The aim is the biaxial strain in the (111) plane that brings the strain normal to the plane of CsPbCl3 (cubic perovskite) to −1.262 %, within 0.200 %. Calculations with PBE in SIESTA answer this. Computations were restricted to -1.6, -0.8, +0.8 and +1.6 %.

Starting at −1.6 %, the result is 2.370 %. The value so far is too high. Since a crystal that is stretched in a plane usually gets thinner across it, the next setting is −0.8 %, which gives 1.204 %. A linear estimate from the last two runs puts the target at about +0.89 %. The nearest setting available is +0.8 %, which gives −1.185 %. This is within tolerance: +0.8 % gives −1.185 %, found in three runs.

All runs described above are listed below in the order in which they were performed.

| strain (%) | normal strain (%) |
|---|---|
| −1.6 | 2.370 |
| −0.8 | 1.204 |
| 0.8 | −1.185 |